rev-vdW-DF2 calculations with VASP locate the biaxial strain in the (001) plane giving WAsI (Pm) a density of 9.701 g/cm³ (tolerance 0.030 g/cm³). The accessible settings are restricted to -4.5, -3, -1.5 and 0 %.

A first calculation at 0 % yields 9.112 g/cm³. The result so far is too low. Given that stretching a crystal usually lowers its density, -1.5 % is run next and yields 9.316 g/cm³. From a straight line through the last two points, the target lies near -4.3 %. The run at -4.5 %, closest to it, yields 9.721 g/cm³. This satisfies the tolerance, and the search is complete after three runs.